**Setting the mean nearest-neighbour distance of Si2Ge3SnN8 (Pm) by biaxial strain in the (010) plane**

Target: a mean nearest-neighbour distance of 1.8060 Å for Si2Ge3SnN8 (Pm), to within 0.0006 Å, by varying the biaxial strain in the (010) plane. Calculations were done with MACE-MPA-0+D3(BJ) in MACE. Only -0.5, 0, +0.5 and +1 % can be used as settings for the runs.

At 0 % the result is 1.7984 Å.

The value so far is too low. Since stretching a crystal usually moves its atoms apart, the next run uses +1 %, which gives 1.8060 Å.

That is within the tolerance of the target, so the search stops here.